**Finding the pressure that gives Cd4SiSnO8 (P2/m) a chosen lattice parameter a**

For Cd4SiSnO8 (P2/m), we look for the pressure that gives a lattice parameter a of 5.5898 Å (within 0.0030 Å). Calculations with MACE-MPA-0 in MACE 0.3.16 will tell us. Keep in mind that we cannot pick any setting we like. Runs exist for 0, 1.5, 3, 4.5 and 6 GPa and nothing else.

We start at 0 GPa. The result is 5.6176 Å. So far the value is too high. Since pressure usually shortens the lattice parameters, the search moves to 3 GPa. That run gives 5.5894 Å. This is within the tolerance, and the search ends. In total we made two runs. We can go one step further on paper. Interpolating between runs, 5.5898 Å exactly would come at about 2.96 GPa.